Problem: find the share of Pb replaced by Ba at which the lattice parameter a of PbTiO3 (P4mm) reaches 3.855 Å within 0.005 Å. The lattice parameter a is calculated with PBE in VASP. The set of permitted settings is restricted to 0, 25, 50, 75 and 100 %.

At 0 % the calculation yields 3.842 Å. With 50 %, the next run gives 3.887 Å. This setting was chosen because the first run, made at the outermost available setting, gave a value below the target, which leaves settings on one side only. The linear estimate based on the last two runs is 14 %. At 25 %, the nearest setting available, the result is 3.866 Å. No available setting meets the tolerance. The target 3.855 Å lies between the results for 0 % and 25 %, which are neighbouring settings, but neither result is close enough. The closer of the two is 25 %, with 3.866 Å. Linear interpolation between the two results reaches the target at about 14 %.